Candidates: 14 crystals that contain indium. Target shear modulus: 33.4 GPa, within 4.0 GPa. Method: PET-OMat-S in UPET 0.3.1, one candidate at a time. Earlier calculations give the formation energy of each candidate:

\begin{tabular}{lrr}
\hline
candidate & structure & formation energy (eV/atom) \\
\hline
Sc3AlIn2N6 & Cm & -1.0269 \\
Al2Ga2In3P7 & R3m & -0.3687 \\
In5Sb2AsP2 & Cm & -0.1577 \\
Ga3In2P5 & R3m & -0.3125 \\
LuMgAl3In3 & P-4m2 & -0.1126 \\
In8Sb5As3 & Pm & -0.1457 \\
In2Pb & cubic Laves & 0.0737 \\
Al2Ga3In3As8 & P3m1 & -0.3017 \\
Sc2AlInN4 & C2/m & -1.1338 \\
Ca3LaIn4 & I-4m2 & -0.5014 \\
AlIn3Ag4Te8 & C2 & -0.3156 \\
GaIn2N3 & Pm & -0.1023 \\
InNiAgPd & P3m1 & 0.0286 \\
YScIn2N4 & I-4m2 & -0.7688 \\
\hline
\end{tabular}

For crystals that contain indium, formation energy and shear modulus tend to move in opposite directions. Earlier results show a higher formation energy mostly paired with a lower shear modulus. This steers the choice. Sc3AlIn2N6 is calculated first. It gives 112.5 GPa. The result exceeds the target. So the search moves to a higher formation energy, picking In5Sb2AsP2 (-0.1577 eV/atom). The result is 24.7 GPa. A straight line through the last two results points to a formation energy of roughly -0.2438 eV/atom. Among those left, Al2Ga3In3As8 is nearest with -0.3017 eV/atom. Its result is 31.1 GPa. This crystal meets the target of 33.4 GPa. The search stops.